Calculations with PBEsol in VASP are used to find, among 10 crystals that contain lutetium, a crystal whose effective electron mass equals 0.63 mₑ to within 0.04 mₑ. Only one candidate is calculated at a time. Values of minimum direct gap from earlier calculations are given below for all candidates.

| candidate | structure | minimum direct gap (eV) |
|---|---|---|
| LuZr2AlO7 | Imma | 1.073 |
| KCaLuH6 | P-6m2 | 2.056 |
| LuTa2AlO8 | P2 | 3.900 |
| LuAl2BiO6 | Fm-3m | 2.478 |
| LuAgS2 | I4_1/amd | 2.502 |
| CsLuSn2O6 | I-42m | 0.878 |
| LuYSc2O6 | P3m1 | 4.118 |
| Cs3LuBr6 | Fm-3m | 4.054 |
| La4LuSc3O12 | P-1 | 3.790 |
| LaLuSc2O6 | P-3m1 | 3.058 |

In earlier results for crystals that contain lutetium, the minimum direct gap and the effective electron mass mostly increase together. This relation, limited to crystals that contain lutetium, served as a guide in the search. For LaLuSc2O6, the first candidate, the effective electron mass is calculated to be 0.93 mₑ. Since the value is too high, the search moves to a smaller minimum direct gap. For KCaLuH6, with 2.056 eV, 0.68 mₑ is obtained. With the result above the target, LuZr2AlO7 is selected next for its smaller minimum direct gap of 1.073 eV. This yields 0.41 mₑ. The search for a crystal with 0.63 mₑ was ended after three runs. The results indicate that such a crystal should have a minimum direct gap between 1.073 eV and 2.056 eV, yet the untried candidates all lie outside this range. The closest result is that of KCaLuH6, 0.68 mₑ.